### Screening crystals of three elements for a target electronic permittivity

The goal is to find, among 10 crystals of three elements, a crystal with an electronic permittivity of 6.89. A deviation of 0.20 is accepted. The electronic permittivity of each candidate is computed separately with PBEsol in Quantum ESPRESSO. The candidates and their minimum direct gaps, known from earlier calculations, are shown in the table below.

```
candidate         structure  minimum direct gap (eV)
HfTiO4              P-42_1m                    2.490
ZnBeTe2               P-4m2                    1.931
NaNO3                  R-3c                    3.325
Mg3CdF8                Cmmm                    5.216
RbTaO3     cubic perovskite                    2.515
TaIrSn         half-Heusler                    1.536
Li9P2N                 R-3m                    1.402
Ge2SiN4                Imma                    2.321
Si2N2O               Cmc2_1                    4.955
TaInO4                 P2/c                    3.833
```

Earlier results for crystals of three elements show that those with a larger minimum direct gap mostly have a lower electronic permittivity. This trend guides the choice of candidates. We start with Mg3CdF8. The calculation gives 2.19. The result falls short of the target. So we choose TaInO4, whose minimum direct gap is smaller at 3.833 eV. Its result is 4.93. A straight line through the last two results puts the target at a minimum direct gap of about 2.844 eV. Of the crystals left, RbTaO3 comes nearest with 2.515 eV, and it gives 5.74. Too low, so we move to a smaller minimum direct gap. The candidate is Ge2SiN4, at 2.321 eV. The calculation yields 6.29. This is too low. A crystal with a smaller minimum direct gap is next: ZnBeTe2, with 1.931 eV. It gives 8.31. The search does not find the wanted crystal. Its minimum direct gap is expected between 1.931 eV and 2.321 eV, according to the results and the guiding rule. No untried candidate has a minimum direct gap in that interval. The best result so far belongs to Ge2SiN4, with 6.29. This conclusion rests on five runs in total.